The share of In replaced by Al at which the lattice parameter c of InAgO2 (P6_3/mmc) reaches 12.2460 Å, within 0.0200 Å, was determined from PBEsol calculations performed with VASP. The available settings are restricted to 0, 16.7, 50, 83.3 and 100 %.

The search was started at 100 %, where 12.1803 Å was found. The first run was performed at an end of the range of settings and fell short of the target. The remaining candidates therefore lay on one side only, and the calculation was repeated with 50 %, giving 12.3408 Å. Linear estimation from the last two runs gives approximately 80 %. The calculation was therefore performed at 83.3 %, the nearest setting available, and gave 12.2405 Å. This is within the tolerance, and the search was therefore ended.